Searching among crystals that contain tellurium for a wanted maximum zone-centre phonon frequency without LO shift

Among 11 crystals that contain tellurium, I searched for the one whose maximum zone-centre phonon frequency without LO shift is 342.02 cm⁻¹, with a tolerance of 7.00 cm⁻¹. I calculated the maximum zone-centre phonon frequency without LO shift for each candidate in turn using PBEsol in VASP 6.6.1.

The table below lists the mean atomic mass of each candidate, which was already known.

| candidate | structure | mean atomic mass (u) |
|---|---|---|
| KYTe2 | R-3m | 95.80 |
| CdSn3Te4 | P-43m | 122.37 |
| TlAgHg2Te4 | I-42m | 152.98 |
| Zn2Hg2TeS3 | P3m1 | 94.47 |
| Zn2TeSe | I-42d | 84.33 |
| Mg3Te2Se | I-4m2 | 67.85 |
| Hg2TeSe | R3m | 151.94 |
| Zn6TeS5 | P3m1 | 56.68 |
| Hg5Te4S | Imm2 | 154.54 |
| CuGeAsTe | R3m | 84.67 |
| Cd6TeS5 | P3m1 | 80.20 |

My choice was guided by a trend in earlier results for crystals that contain tellurium: those with a higher mean atomic mass mostly have a lower maximum zone-centre phonon frequency without LO shift.

The search started with Hg5Te4S, whose maximum zone-centre phonon frequency without LO shift turned out to be 238.60 cm⁻¹. Since the result was below the target, I moved to a lower mean atomic mass and tried KYTe2 (95.80 u), which gave 181.95 cm⁻¹. The result for KYTe2 moved away from the target, against the rule of thumb, so the mean atomic mass is clearly not all that matters. I continued the search anyway. To bring the result up, I went to Zn6TeS5, which has a lower mean atomic mass (56.68 u). Its result was 338.93 cm⁻¹. So the answer is Zn6TeS5, with 338.93 cm⁻¹. This took three runs.